Our question is this: which biaxial strain in the (100) plane brings the density of NiAu (C2/m) to 15.840 g/cm³, to within 0.020 g/cm³? To find out, we run calculations with PBEsol in VASP 6.6.1. For this question, the runs are limited to -3, -2, -1 and 0 %. Other settings cannot be computed here.

Our first run is at 0 %. It gives 15.526 g/cm³. Our result is too low, so we need to move the setting. We know that stretching a crystal usually lowers its density. That points us to −1 %, which gives 15.675 g/cm³. With a straight line through the two latest results, we expect the target near −2.1 %. The nearest setting we have is −2 %, and there we get 15.832 g/cm³. This falls within the tolerance, so the search is finished.

Below you will find all of the runs above, listed in the order in which they were done.

| strain (%) | density (g/cm³) |
|---|---|
| 0 | 15.526 |
| −1 | 15.675 |
| −2 | 15.832 |